Calculations with LDA in VASP are used to determine the biaxial strain in the (001) plane at which HfGeO4 (Cmmm) has a volume per atom of 10.55 Å³, within 0.02 Å³. Calculations are available only at -1, 0, +1 and +2 %, so the question can be answered only for these settings.

The search begins at 0 %, where the result is 10.69 Å³. As the result is too high and stretching a crystal usually gives it more volume, the search moves to -1 %. That run gives 10.55 Å³. The result is close enough to the target value of 10.55 Å³, so the search ends after two runs.